The aim is to find, among 12 films that contain nitrogen, one whose ionisation energy equals 4.478 eV within 0.090 eV. Candidates are calculated one at a time with MS2, using VASP. Prior to these calculations, the structures were relaxed with PBEsol. The band gap of each candidate is known from earlier calculations and is listed below.

```
candidate         crystal structure                    film  band gap (eV)
Al2In3As4N(010)                 R3m                   8.1 Å           0.92
Ge15As2N18(0001)                  –  8 Å, As at the surface           1.22
Sc3AlInN5(110)                 I4mm                   6.7 Å           1.15
ScAlN2(10-10)                  R-3m                   5.3 Å           0.46
BN(110)                 zinc blende                   5.1 Å           3.05
Si3N4(0001)                  P6_3/m                   7.3 Å           2.19
TaNO(100)                      C2/m                   6.2 Å           2.54
AlGaPN(11-20)                  P3m1                   3.5 Å           2.58
K4C4S3N4O(010)                    –  13 Å, O at the surface           4.78
B4PN3(010)                       Cm                   6.8 Å           2.47
Ge2SiN4(010)                 P2_1/m                   7.6 Å           1.17
Ge15P2N18(0001)                   –   8 Å, P at the surface           1.29
```

Earlier results for films that contain nitrogen link a larger band gap to a higher ionisation energy in most cases, and the candidates are chosen accordingly. As the first candidate, Ge15As2N18(0001) has an ionisation energy of 5.751 eV. Being above the target, the result calls for a smaller band gap. The next candidate, ScAlN2(10-10) at 0.46 eV, gives 4.477 eV. It is the crystal that was looked for, and the search ends here.